Tuning the band gap of SrCaTi2O6 (I-42m) by pressure

The aim is to find the pressure at which SrCaTi2O6 (I-42m) has a band gap of 2.200 eV, within 0.004 eV. Method: PBEsol in VASP. Calculations can be done at 0, 2, 4 and 6 GPa and at no other setting.

The search starts at 2 GPa, with a result of 2.231 eV.

Too high. One point gives no direction, so the next run is at 4 GPa, with 2.259 eV.

A linear estimate from the last two runs puts the target near −0.2 GPa. The closest setting, 0 GPa, gives 2.197 eV.

This meets the target of 2.200 eV within the tolerance, and the search ends after three runs.